## Finding the strain along [100] under uniaxial stress at which AlGa2In3P6 (Cm) reaches a target minimum direct gap

At which strain along [100] under uniaxial stress does the minimum direct gap of AlGa2In3P6 (Cm) reach 2.26 eV, within 0.01 eV? Calculations with PBE0@PBE in GPAW 26.7.0 are used to find it. Geometries were taken from a prior relaxation with r2SCAN. No settings other than -1, 0, +1 and +2 % can be run.

At 0 %, the result is 2.32 eV. The value is too high, and a single point gives no direction. A second run at +2 % gives 2.20 eV. The last two results, joined by a straight line, reach the target at about +1.0 %. At +1 %, the nearest available setting, the result is 2.27 eV. This matches the target within tolerance. Three runs in total.